**Which share of P replaced by As gives In4SbP3 (P-43m) the wanted lattice parameter a**

Here is how I found the share of P replaced by As at which In4SbP3 (P-43m) has a lattice parameter a of 6.1230 Å, to within 0.0050 Å. All runs were done with GFN1-xTB in tblite. Runs are possible only at 0, 33.3, 66.7 and 100 %, so that is the set of settings to choose from.

The first setting was 66.7 %, with a result of 6.1558 Å. It was too high, and without a second point I had no idea which way to go, so I ran 33.3 % as well, giving 6.1200 Å. Since this lies within the tolerance, the search was complete after two runs.